This search seeks the number of layers at which the band gap of SnS2 (CdI2 type) equals 1.27 eV within 0.01 eV, computed with rVV10 in VASP. Calculations are available only at 1, 2, 3 and 4 layers.

The first run, at 2 layers, gives 1.36 eV. This is too high, and one run does not show the direction, so a second run follows at 1 layer. It gives 1.43 eV. The last step moved the wrong way. The next run, at 4 layers, gives 1.19 eV. Bracketed by 2 layers and 4 layers, the target calls for a run at 3 layers, which yields 1.26 eV. The result lies within tolerance, so the search stops after four runs.